The aim here is to find the biaxial strain in the (001) plane at which ScAlGa2O6 (Cm) attains a minimum direct gap of 3.3 eV, to within 0.1 eV. The answer comes from calculations with LDA, run in VASP 6.6.1. Within this study, a crystal can be computed at 0, +1.5, +3 and +4.5 % only.

The search begins at 0 %, where the result is 3.5 eV.

With the extreme setting of the first run giving too high a result, every remaining candidate lay on a single side of it. Of these, +3 % was tried next, and the calculation returned 3.0 eV.

The two latest results, joined by a straight line, suggest about +1.2 %. At +1.5 %, the closest available value, the calculation gives 3.3 eV.

The value is acceptably close to 3.3 eV, and no further runs are required.

For reference, all of the runs discussed so far are collected in the following table, in the sequence in which they were made.

```
strain (%)  minimum direct gap (eV)
0                               3.5
3                               3.0
1.5                             3.3
```